At which biaxial strain in the (0001) plane does the band gap of NiO2 (P-3m1) reach 0.850 eV, within 0.005 eV? We answer this with PBE+D3(BJ) calculations in GPAW. Runs are possible only at -1, -0.5, 0, +0.5 and +1 %.

The search begins at 0 %, which gives 0.821 eV.
The result falls short of the target. With one point the direction is unknown, so we try −1 %, which gives 0.874 eV.
Drawing a straight line through the last two results gives about −0.55 %. At −0.5 %, the nearest setting, the result is 0.850 eV.
This value is within the tolerance of the target. The search took three runs in total.